We look for the thickness of a hydrogen-capped film with (10-10) faces that brings the ionisation energy of SiC (wurtzite) to 5.270 eV, to within 0.006 eV, with r2SCAN+rVV10 calculations run in VASP. Structures were relaxed beforehand with PBE. No setting other than 5.4, 8, 10.7 and 13.4 Å can be run.

The run at 13.4 Å comes first and returns 5.139 eV. Since the first run, at an extreme setting, came out too low, the search can only move in one direction. 8 Å is next and yields 5.187 eV.

Right direction, too small a step. The next run is further on, at 5.4 Å, and gives 5.268 eV. That meets the target 5.270 eV within the tolerance. Search complete after three runs.